Which strain along [11-20] under uniaxial stress gives the wanted minimum direct gap for Sc4InN5 (R-3m)

This search looks for the strain along [11-20] under uniaxial stress that gives Sc4InN5 (R-3m) a minimum direct gap of 1.264 eV. The tolerance is 0.007 eV. Each run uses PBEsol in VASP 6.6.1. Only -1.5, -0.75, 0, +0.75 and +1.5 % can be used. Other settings are not available for runs.

The opening run uses 0 %. It yields 1.326 eV.

The value is too high. With only one run, the right direction is unclear. The second run, at -1.5 %, gives 1.192 eV.

The last two runs define a straight line. It meets the target near -0.69 %. The run is made at -0.75 %, the nearest setting, and gives 1.261 eV.

That is close enough to 1.264 eV. No further runs are needed.